At which biaxial strain in the (110) plane does the band gap of RbCl (CsCl type) reach 6.455 eV, within 0.006 eV? Calculations with HSE06@PBE in GPAW 26.7.0 answer this. The structures were not relaxed with the method used here. They were relaxed with PBEsol first. Runs are possible only at -1, -0.5, 0, +0.5 and +1 %.

A first calculation at 0 % yields 6.437 eV. The result lies below the target. The direction is not yet known from a single run. A second run at −0.5 % gives 6.456 eV. This meets the target of 6.455 eV. The search took two runs. For exactly 6.455 eV, interpolation between the runs gives about −0.474 %.